# Screening crystals that contain gallium for a target minimum direct gap

Which of 10 crystals that contain gallium reaches a minimum direct gap of 1.996 eV, within 0.070 eV? Candidates are calculated one after another with vdW-DF-C09 in SIESTA.

Earlier calculations give the volume per atom for each candidate:

```
candidate                 volume per atom (Å³)
SrGaGeH (P3m1)                           18.91
GaInCu2O4 (P-3m1)                        12.47
Ga6SbAsP4 (C222)                         22.43
GaAs (zinc blende)                       23.26
GaInN2 (P3m1)                            13.76
GaSe (R3m)                               24.41
Sc2GaN3 (P-3m1)                          10.69
YGaO3 (cubic perovskite)                 11.07
Lu2GaInO6 (P-3m1)                        13.56
Ga2TeSe (P6_3mc)                         27.69
```

The choice is guided by earlier results for crystals that contain gallium: where the volume per atom is larger, the minimum direct gap is mostly smaller.

Candidate one, GaInN2, yields 0.235 eV. To raise the value, Sc2GaN3 (volume per atom 10.69 Å³, so smaller) is tried: 2.002 eV. The result lies within the tolerance, so the search stops at this crystal.